For Mn4Zn3Au (P4/mmm), we look for the strain along [100] under uniaxial stress at which the uniaxial stress comes to 0.173 GPa, allowing 0.020 GPa either way. We use PBE in Quantum ESPRESSO for each calculation. Only the settings -1, -0.5, +0.5 and +1 % can be used for the runs, so we have to pick from this list.

The first run, at +0.5 %, gives 0.092 GPa.

The value so far is too low. Since more stretching needs more tensile stress, the next run uses +1 %, and it gives 0.184 GPa. That is close enough to the target of 0.173 GPa, so the search stops here after two runs.